For Al3GaAs3P (Pm), the share of As replaced by Sb is to be found at which the mean nearest-neighbour distance equals 2.410 Å within 0.005 Å. To this end, a series of calculations is performed in UPET with PET-OMAD-S. Runs were possible at 0, 33.3, 66.7 and 100 % only, and the discussion below is confined to these settings.

Beginning at 66.7 %, the first run returns 2.466 Å. As the value exceeds the target and the direction of change is not yet known, a second run is carried out at 0 %. It gives 2.412 Å. This is sufficiently close to the target value of 2.410 Å, and the search ends here.